Here, 11 crystals that contain oxygen are candidates, and the task is to find one whose minimum direct gap is 2.40 eV, within 0.09 eV. Minimum direct gap is calculated for each in turn with PBE in ABINIT.

Earlier calculations give the formation energy for each candidate, as listed below.

```
candidate         structure  formation energy (eV/atom)
MgO                   Pm-3n                     -2.5381
Sc2GaInO6                R3                     -2.5366
ZrGeO4                P-4m2                     -2.2404
CsNbO3                 Amm2                     -2.3884
ZnCdW2O8                 P2                     -1.8694
HfSnO4                 Pnc2                     -2.4946
ZrTiPb2O6              Pmm2                     -2.3604
RbYHf2O6             P4/mmm                     -3.1029
CsNbO3     cubic perovskite                     -2.2282
SrZrO3     cubic perovskite                     -3.2312
K3Cr2AgO8             P-3m1                     -1.7978
```

Earlier results for crystals that contain oxygen show that those with a higher formation energy mostly have a smaller minimum direct gap, and this guides the choice. ZrGeO4 is the first candidate. Its minimum direct gap is 1.01 eV. Since the result is too low, RbYHf2O6 is chosen for its lower formation energy (-3.1029 eV/atom). It gives 3.39 eV. Since the result is too high, MgO is chosen for its higher formation energy (-2.5381 eV/atom). It gives 2.92 eV. ZrTiPb2O6 follows, as its formation energy of -2.3604 eV/atom is higher and the last result was too high. The result is 2.44 eV. That value lies within the tolerance, and the search among crystals ends here after four runs.